Among 15 crystals of space group C2/m, we looked for a crystal with a formation energy of -2.047 eV/atom, within 0.100 eV/atom. Each candidate was calculated separately with MACE-MPA-0 in MACE.

We started from the mean nearest-neighbour distance of the candidates, which earlier calculations had already provided, as given below.

| candidate | mean nearest-neighbour distance (Å) |
|---|---|
| HgSiO3 | 1.85 |
| LaLuSc2Al4O12 | 1.93 |
| Zr2N2O | 2.16 |
| Zr2TiSiO8 | 1.90 |
| Hf4SnO10 | 2.19 |
| Li5TaSe5 | 2.57 |
| YAl4N5 | 2.02 |
| Mg6ZnGeSe8 | 2.74 |
| ScMnAu4 | 2.84 |
| Al6GaInN8 | 2.02 |
| Al5Ni | 2.66 |
| YNbO4 | 1.99 |
| AlNi5 | 2.49 |
| Zr2Si3GeN8 | 1.89 |
| TlBiSeS | 2.99 |

Among crystals of space group C2/m, earlier results indicated that the formation energy was mostly higher where the mean nearest-neighbour distance was larger. The search was guided by this. LaLuSc2Al4O12 was taken first, and its formation energy came out at -3.356 eV/atom. With the result too low, we chose AlNi5, whose mean nearest-neighbour distance of 2.49 Å was larger. Its calculation gave -0.255 eV/atom. From the last two results, a linear estimate pointed to a mean nearest-neighbour distance of about 2.17 Å. Among the remaining candidates, Zr2N2O was closest, with 2.16 Å, and its result was -2.094 eV/atom. This was the crystal in question, found after three runs.